## Screening films with (11-20) faces for one particular ionisation energy

Here are 10 films with (11-20) faces. We want one whose ionisation energy comes to 4.930 eV, within 0.020 eV. Candidates are calculated one after another with PBE+D3(BJ) in VASP. The atomic positions and cells come from an earlier relaxation with r2SCAN.

Previous work has computed the band gap for each candidate. The table collects these values.

| candidate | crystal structure | film | band gap (eV) |
|---|---|---|---|
| InN(11-20) | wurtzite | 5.4 Å | 0.36 |
| Al5SbAs3P(11-20) | R3m | 8.1 Å | 0.98 |
| Al4GaSb5(11-20) | R3m | 8.7 Å | 0.75 |
| AlInSbP(11-20) | R3m | 10.8 Å | 0.85 |
| GaInAs2(11-20) | R3m | 8.3 Å | 1.03 |
| MgZnSe2(11-20) | P3m1 | 10.4 Å | 2.30 |
| Al4Sb3As(11-20) | R3m | 10.7 Å | 0.61 |
| Cd2PI(11-20) | P3m1 | 8.7 Å | 1.35 |
| AlGa2InSb4(11-20) | R3m | 11.0 Å | 0.59 |
| Hg3TeS2(11-20) | P3m1 | 6.6 Å | 0.83 |

Past calculations on films with (11-20) faces point to a trend. A larger band gap mostly comes with a higher ionisation energy. This guides the choice of candidates. The first calculation is for AlGa2InSb4(11-20). It yields 4.591 eV. The result falls short. We turn to a crystal with a larger band gap: GaInAs2(11-20), at 1.03 eV. Its result is 4.936 eV. This crystal matches 4.930 eV closely enough. The search is over.